The target is an effective electron mass of 0.32 mₑ, within 0.02 mₑ. The candidates are 8 crystals that contain germanium. They are calculated one after the other with LDA in Quantum ESPRESSO. Before these calculations, the structures had been relaxed with rev-vdW-DF2. Earlier calculations give the minimum direct gap for each candidate. The values are listed below.

```
candidate,minimum direct gap (eV)
GeSnSe2 (Pmc2_1),0.831
Ge2BiSbTe5 (P3m1),0.382
GeSnS2 (Pmc2_1),1.201
Sc2Ge2O5 (P-3m1),1.012
MgGeO2 (P4mm),2.093
GePbO2 (P4/nmm),1.489
GeSnO2 (Pmc2_1),1.616
Y2Ge2Te5 (P-3m1),0.864
```

The choice is guided by earlier results. For crystals that contain germanium, a larger minimum direct gap mostly means a larger effective electron mass.

For the first candidate, GeSnO2, the effective electron mass is 0.41 mₑ.

The result is above the target, so we pick a crystal with a smaller minimum direct gap. This is GePbO2, with 1.489 eV. It yields 0.37 mₑ.

A straight line through the two latest results hits the target at a minimum direct gap of roughly 1.330 eV. The best match left is GeSnS2 with 1.201 eV. Its value is 0.32 mₑ.

This crystal meets the target. No further candidates are needed.